Our goal is a crystal with a transverse speed of sound of 3.194 km/s, within 0.050 km/s, chosen from 8 crystals of space group Cm. The calculations use MACE-MPA-0 in MACE 0.3.16, and we run them for one candidate at a time. Here are the candidates together with their volumes per atom, taken from earlier calculations.

```
candidate    volume per atom (Å³)
Lu3AlO6                      13.5
GaIn5As5N                    26.0
Zr2HfMoC2N2                  12.2
ZnHg3Se2S2                   27.2
CaMg5Se6                     28.4
CdCu2SnSeS3                  22.6
Sc3Ga2InN6                   11.1
MgTiSe3                      23.0
```

Earlier calculations on crystals of space group Cm show a trend that guides our choice: crystals of this kind with a larger volume per atom mostly have a lower transverse speed of sound.

1. Our first choice is GaIn5As5N, and the calculation gives 2.036 km/s.
2. Too low, so next comes Lu3AlO6 with a smaller volume per atom of 13.5 Å³, giving 2.479 km/s.
3. Since the value is too low, a crystal with a smaller volume per atom is chosen next. This is Sc3Ga2InN6, with 11.1 Å³, and it gives 4.194 km/s.
4. Joining the last two results with a straight line points to a volume per atom near 12.5 Å³. We choose Zr2HfMoC2N2, whose volume per atom of 12.2 Å³ is closest, and get 3.354 km/s.

The search has now run its course without finding the crystal it was looking for. Based on the results and the rule we followed, the volume per atom of that crystal should lie between 12.2 Å³ and 13.5 Å³. The remaining candidates all lie outside this range. For reference, the closest result was that of Zr2HfMoC2N2, at 3.354 km/s.